Finding the share of Si replaced by Ge that gives SiO2 (P6_3/mmc) a chosen formation energy

This search looks for the share of Si replaced by Ge that gives SiO2 (P6_3/mmc) a formation energy of -2.802 eV/atom, to within 0.060 eV/atom. Each run is a SevenNet-l3i5 calculation in SevenNet 0.13.0. The possible settings are 0, 25, 50, 75 and 100 %. Values between them were not calculated.

The first run, at 100 %, gives -1.497 eV/atom.

A result that is too high at an extreme setting leaves settings on one side only. The search therefore continued with 50 %. This run gave -2.141 eV/atom.

The step went in the right direction but fell short. At 0 %, further along, the value is -2.788 eV/atom.

This is within the tolerance, and the search ended.